For Ti2Si3C5 (P3m1), the uniaxial stress is to be brought to 3.47 GPa, within 0.30 GPa, by choice of strain along [0001] under uniaxial stress. Each run is a calculation with LDA in CP2K. Only the following settings are available for calculation: -1, -0.5, +0.5 and +1 %.

Starting at -1 % gives -3.18 GPa. The last result is too low, and more stretching needs more tensile stress. Accordingly, -0.5 % is tried next. It yields -1.61 GPa.

A straight line through the last two runs reaches the target at about +1.12 %. The nearest available setting is +1 %, which gives 3.31 GPa. The tolerance is met, so no further run is needed.